# Screening of crystals that contain zinc for formation energy

Calculations with r2SCAN in VASP 6.6.1 are used to search 11 crystals that contain zinc for a formation energy of -2.5518 eV/atom, within 0.0500 eV/atom. One candidate is calculated at a time. The following table summarises the volume per atom of the candidates, taken from earlier calculations.

| candidate | structure | volume per atom (Å³) |
|---|---|---|
| ZnCd3S4 | Pm | 23.875 |
| Mg2ZnSe2S | Cmc2_1 | 23.784 |
| Zn2Cd2TeS3 | Pmmm | 20.586 |
| Sc2ZnSe4 | spinel | 23.828 |
| K4ZnSb2 | C222_1 | 39.220 |
| ZnSnAs2 | Ama2 | 25.318 |
| Mg2ZnO3 | P-6m2 | 11.081 |
| TiTaZnPt | P4mm | 15.921 |
| ZrZnN2 | P3m1 | 12.311 |
| ZnIn2S4 | Aem2 | 24.149 |
| ZnCdO2 | P3m1 | 14.060 |

The selection relies on a trend seen in earlier results for crystals that contain zinc: those with a larger volume per atom mostly have a higher formation energy.

A first calculation, for K4ZnSb2, gives -0.5625 eV/atom. Since the result exceeds the target, the next candidate should have a smaller volume per atom. This is TiTaZnPt (15.921 Å³), which gives -0.3542 eV/atom. The calculation for TiTaZnPt runs against the rule of thumb, moving the result away from the target. Other influences besides the volume per atom must be present. The search continues. To lower the result, the next crystal has a smaller volume per atom: Mg2ZnO3, at 11.081 Å³. Its calculation gives -2.5194 eV/atom. This is the crystal that was sought, and the search ends.